# Selecting among crystals of space group C2/c by Debye temperature

This section follows a search through 14 crystals of space group C2/c for a Debye temperature of 328 K, with a tolerance of 10 K, where each candidate was calculated in turn with MACE-MPA-0 in MACE. Earlier calculations give the volume per atom of every candidate, and these values are collected in the following table.

```
candidate,volume per atom (Å³)
Fe2Pd,13.4
LaNbS4,23.8
NaFeSn2O6,14.4
HfSi2O6,13.0
PtP2,17.0
ScGaO3,13.1
FeH2SeO5,11.7
LaScO3,13.6
Y2C2N4O,12.6
LaNbSe4,27.2
TaNbH2O6,13.2
ZrHfTiN3,11.3
Zn3As2O8,15.1
BaCuAgO2,18.3
```

Since earlier results for crystals of space group C2/c mostly pair a larger volume per atom with a lower Debye temperature, candidates were chosen with this in mind. The first candidate is Y2C2N4O, whose Debye temperature comes out as 483 K. To bring the value down, the search moves to a larger volume per atom and takes BaCuAgO2 (18.3 Å³), which gives 202 K. A linear estimate based on the last two results suggests a volume per atom of about 15.7 Å³. The nearest remaining candidate is Zn3As2O8, at 15.1 Å³, with a result of 291 K. A straight line through the last two results puts the target at a volume per atom of about 13.8 Å³. Of the candidates left, LaScO3 comes nearest, at 13.6 Å³, and it gives 498 K. The two most recent results, joined by a straight line, point to a volume per atom near 14.8 Å³, and NaFeSn2O6, with 14.4 Å³ the closest of those left, gives 325 K. The value is close enough to 328 K to identify this crystal as the one sought, after five runs.